## Finding the strain along [0001] under uniaxial stress that gives Ga3AlN4 (P3m1) a target band gap

We determine the strain along [0001] under uniaxial stress at which Ga3AlN4 (P3m1) has a band gap of 2.24 eV. The tolerance is 0.01 eV. Calculations use PBEsol as implemented in VASP 6.6.1. Calculations are available only at -1.6, -0.8, 0, +0.8 and +1.6 %.

We begin with -1.6 %, which gives 2.42 eV. The opening run, at an extreme setting, returns too high a value. This leaves settings on one side only. With 0 %, the result is 2.31 eV. A linear estimate from the last two runs points to about +1.02 %. We run the closest available setting, +0.8 %. This yields 2.24 eV. It matches 2.24 eV within the tolerance. The search ends after three runs.